We want a Fermi velocity of 5.991 ×10⁵ m/s for Zn2NiPd (P4/mmm), within 0.040 ×10⁵ m/s. The setting to change is the strain along [110] under uniaxial stress. All runs are PBE calculations in FLEUR. Only a fixed set of settings can be used. These are -1.6, -0.8, 0, +0.8 and +1.6 %.

We start at 0 %. The result is 5.732 ×10⁵ m/s. The value is too low. We do not yet know the direction, so a second run is made at +1.6 %. The result is 6.141 ×10⁵ m/s. Fit a straight line to the last two points. It predicts the target at about +1.01 %. So we try +0.8 %, which gives 5.965 ×10⁵ m/s. This meets the target. The search is over after three runs.